## Exercise: adjusting the share of Sr replaced by Ca to set the lattice parameter a of Sr2TiPbO6 (I4/m)

At what share of Sr replaced by Ca does the lattice parameter a of Sr2TiPbO6 (I4/m) reach 5.669 Å, to within 0.004 Å? We answer this with calculations using MACE-MPA-0 in MACE. The set of available settings is limited to 0, 25, 50, 75 and 100 %.

At 75 %, the first calculation gives 5.662 Å. That value is too low, but a single run does not show in which direction to move. A second run at 25 % gives 5.713 Å. Between 25 % and 75 % lies the target, so we run at 50 % and get 5.682 Å. No available setting meets the target. The results for the neighbouring settings 50 % and 75 % bracket 5.669 Å, yet both lie outside the tolerance. The best we can do is 75 %, which gives 5.662 Å, and linear interpolation puts the target at roughly 66 %.